Finding the biaxial strain in the (001) plane that sets the mean nearest-neighbour distance of Si2GeSnO8 (P2/m)

At which biaxial strain in the (001) plane does the mean nearest-neighbour distance of Si2GeSnO8 (P2/m) reach 1.8344 Å, within 0.0008 Å? Calculations with PBEsol in GPAW answer this. Only the values -0.75, 0, +0.75 and +1.5 % can be sampled in the calculations.

We start at 0 %. The result is 1.8292 Å. The last value was too low. It is known that stretching a crystal usually moves its atoms apart. This points to +1.5 % as the next setting. The run gave 1.8365 Å. A linear estimate from the last two runs puts the target near +1.07 %. The closest setting is +0.75 %. It gives 1.8327 Å. The results for +0.75 % and +1.5 % lie on either side of the target of 1.8344 Å. These settings are neighbours. Neither is within the tolerance, so no setting fits. The nearest result is 1.8327 Å, from +0.75 %. Between the two, a straight line reaches the target at about +1.09 %.

All runs described above are listed below in the order they were made.

| strain (%) | mean nearest-neighbour distance (Å) |
|---|---|
| 0 | 1.8292 |
| 1.5 | 1.8365 |
| 0.75 | 1.8327 |